This section searches 13 films with (001) faces for one with an ionisation energy of 5.053 eV to within 0.100 eV, calculating the ionisation energy of each candidate in turn with PBEsol in VASP 6.6.1. Table: band gap of the candidates, from earlier calculations.

```
candidate        crystal structure                     film  band gap (eV)
YCrO3(001)                    Pnma                   10.4 Å          0.431
HfGeO4(001)                 I4_1/a                    7.8 Å          3.676
LiBr(001)                        –  14 Å, Li at the surface          4.919
RuSe2(001)                    Pa-3                   11.9 Å          0.460
Y2HfO5(001)                   Cmcm                    5.4 Å          2.566
KTcO4(001)                  I4_1/a                    9.4 Å          3.410
Al2Ga2SiO8(001)               C2/m                   22.4 Å          1.762
ZnSi2SnO6(001)                C2/c                    5.1 Å          3.968
Pb4TeSe2S(001)                C2/m                   14.2 Å          1.008
CsSrBr3(001)                  Pnma                    8.1 Å          4.166
Sn(001)                    diamond         13.1 Å, H-capped          0.286
Sb2O3(001)                    Pccn                    5.4 Å          0.561
AlNO4(001)                    P2_1                    7.9 Å          1.798
```

In earlier results for films with (001) faces, band gap and ionisation energy mostly rise together, with a larger band gap corresponding to a higher ionisation energy. Candidates are chosen accordingly. Run 1: KTcO4(001), ionisation energy 7.668 eV. The value is above the target. The next candidate, Sn(001), has a smaller band gap (0.286 eV) and gives 4.640 eV. A straight line through the previous two results gives a band gap of about 0.712 eV for the target. Next is Sb2O3(001) (0.561 eV), the nearest remaining, with 6.063 eV. This is too high, so a crystal with a smaller band gap is next: YCrO3(001), with a band gap of 0.431 eV. It gives 3.861 eV. The value is below the target. The next candidate, RuSe2(001), has a larger band gap (0.460 eV) and gives 5.021 eV. With a deviation from 5.053 eV inside the tolerance, this crystal is the one sought.